We looked for the biaxial strain in the (001) plane that brings the density of TiCo (CsCl type) to 6.63 g/cm³, with a tolerance of 0.01 g/cm³, using PET-OMat-S in UPET 0.3.1. The calculations could be done at -1.5, -0.75, 0, +0.75 and +1.5 % only.

At 0 %, the result is 6.69 g/cm³. So far the value is too high. We know that stretching a crystal usually lowers its density, so the next step was +0.75 %, which gave 6.63 g/cm³. With 6.63 g/cm³ at +0.75 %, the target is met. Altogether this took two runs.